From a set of 13 crystals that contain iridium, a crystal with a net spin moment per atom of 4.800 μB (tolerance 0.100 μB) is sought. The calculations are carried out with PBE+U in VASP, for one candidate at a time. Earlier calculations provide the volume per atom for every candidate, as given in the following table.

```
candidate    structure  volume per atom (Å³)
GdIr4C4         P4_2/n                  12.8
GdIrC2            Pnma                  12.6
Gd6Al16Ir7       Fm-3m                  17.6
GdIn4Ir         P2_1/m                  23.6
Gd2Zr3Ir3     P6_3/mcm                  21.2
Eu4TlIr          F-43m                  32.9
GdIr4B4         P4_2/n                  13.0
Eu3Ir3Sb4        I-43d                  25.1
Fe2Ir2O7         Fd-3m                  10.8
Gd4Ni6IrSi6      Im-3m                  15.7
GdIrSn            Pnma                  22.0
Sr3Cr2IrO9        C2/c                  12.7
VAg3IrO5            P1                  13.7
```

In earlier results for crystals that contain iridium, those with a larger volume per atom have, for the most part, a larger net spin moment per atom. The selection of candidates takes this into account.

The initial calculation, for GdIr4B4, returns 0.788 μB. This lies below the target. With its larger volume per atom of 32.9 Å³, Eu4TlIr is calculated next and gives 4.840 μB. At 4.840 μB, the result for Eu4TlIr meets the target, and the search concludes after two runs.